The question here is at which strain along [111] under uniaxial stress the density of InP (zinc blende) reaches 4.818 g/cm³, to within 0.006 g/cm³. We answer it with PBEsol calculations in Quantum ESPRESSO 7.5. Only a fixed set of settings is available for the runs, namely -2.4, -1.2, 0, +1.2 and +2.4 %.

The first run, at 0 %, gives 4.760 g/cm³. The result so far is too low. Since stretching a crystal usually lowers its density, the next setting should lie on the side that corrects this, so we ran -1.2 %, which gave 4.791 g/cm³. The last two runs define a straight line, and it meets the target at about -2.2 %. Since -2.4 % is the nearest setting we can use, we run there and find 4.821 g/cm³. That is close enough to the target of 4.818 g/cm³, and no further runs were needed. In total the search took three runs.

For reference, all of these runs are collected in the following table, in the order they were carried out.

```
strain (%)  density (g/cm³)
0                     4.760
-1.2                  4.791
-2.4                  4.821
```